# Search over biaxial strain in the (001) plane for a target mean nearest-neighbour distance in ScMnNi2P2 (Pmn2_1)

This record follows a search for the biaxial strain in the (001) plane that brings the mean nearest-neighbour distance of ScMnNi2P2 (Pmn2_1) to 2.350 Å, within 0.001 Å. All runs used PBEsol in VASP 6.6.1. Keep in mind that runs exist for 0, +1, +2 and +3 % only.

The first run, at +1 %, gives 2.341 Å.

Given that the value is too low and that stretching a crystal usually moves its atoms apart, the appropriate next setting is +2 %. It yields 2.346 Å.

A straight line through the two latest points meets the target at roughly +2.8 %, so the next run is at the nearest available setting, +3 %. It yields 2.350 Å.

That is close enough to the target of 2.350 Å, and the search ends after three runs.

All runs mentioned above appear in the table below, listed in the order in which they were made.

```
strain (%),mean nearest-neighbour distance (Å)
1,2.341
2,2.346
3,2.350
```